### Finding a match in formation energy among crystals that contain cadmium

Here's a search through 17 crystals that contain cadmium for a formation energy of −0.88 eV/atom (tolerance 0.06 eV/atom). Each formation energy is a PBEsol calculation in GPAW, done one candidate at a time. Earlier calculations give the following volume per atom for the candidates:

| candidate | structure | volume per atom (Å³) |
|---|---|---|
| CdGeH3F3 | Pmmm | 14.43 |
| MgZn2CdSn2O8 | C2/m | 12.02 |
| CdCl2 | rutile | 24.71 |
| CdGeAs2 | I-42d | 24.99 |
| CdSiN2 | R3m | 12.08 |
| Mg2ZnCd3S6 | P2/m | 18.41 |
| CdHgS2 | Cm | 25.10 |
| CdSnO3 | R3m | 13.28 |
| HfCdO3 | R3c | 12.69 |
| Cd3Te2S | I-4m2 | 30.52 |
| ZnCd3Te4 | Cm | 32.28 |
| Cd2Ge2Bi2AsP | P1 | 28.19 |
| CdGeO3 | R-3 | 11.36 |
| Cd2SnTe2Se | P-3m1 | 26.36 |
| Mg2ZnCdS2O2 | Pm | 16.87 |
| Mg2Cd2Te3S | Pmm2 | 30.74 |
| Cd2HgSeS2 | Imm2 | 26.01 |

Looking at earlier results for crystals that contain cadmium, those with a larger volume per atom tend to have a higher formation energy. I used that to pick candidates.

1. Cd2SnTe2Se comes first, at −0.33 eV/atom.
2. That's above the target. Next is Mg2ZnCd3S6, whose volume per atom is smaller at 18.41 Å³, and it gives −0.84 eV/atom.

It's within the tolerance, so this is the one. Total: two runs.